# Finding the share of Mg replaced by Cd that gives Mg2ZnO3 (C2/m) the wanted lattice parameter b

What we want is the share of Mg replaced by Cd at which Mg2ZnO3 (C2/m) has a lattice parameter b of 4.677 Å, give or take 0.020 Å. To find it, we run MACE-MPA-0 calculations in MACE 0.3.16. The runs available to us cover 0, 25, 50, 75 and 100 %, and nothing in between.

The first run, at 75 %, gives 4.571 Å.

The result is too low. To find out which way to go, we need a second point, taken at 25 %, and it comes out at 4.413 Å.

The last step moved away from the target, so now we try 100 %, on the opposite side. It gives 4.679 Å.

That is within the tolerance, so we stop.